## Tuning the density of SiGe5N8 (R-3m) through the biaxial strain in the (0001) plane

To find the biaxial strain in the (0001) plane at which SiGe5N8 (R-3m) attains a density of 6.349 g/cm³, within 0.010 g/cm³, we performed a series of PBEsol calculations with Quantum ESPRESSO 7.5. Since runs are possible only at -2.4, -1.6, -0.8 and 0 %, the answer is restricted to these values.

We began at 0 %, where the calculation yields 6.174 g/cm³. It is known that stretching a crystal usually lowers its density. As the current result was too low, this pointed to −0.8 % as the next setting, and the run there gave 6.259 g/cm³.

A straight line through the last two results reaches the target at about −1.65 %. The nearest available setting is −1.6 %, which gives 6.345 g/cm³. This is close enough to the target of 6.349 g/cm³ to fall within the tolerance, which ended the search.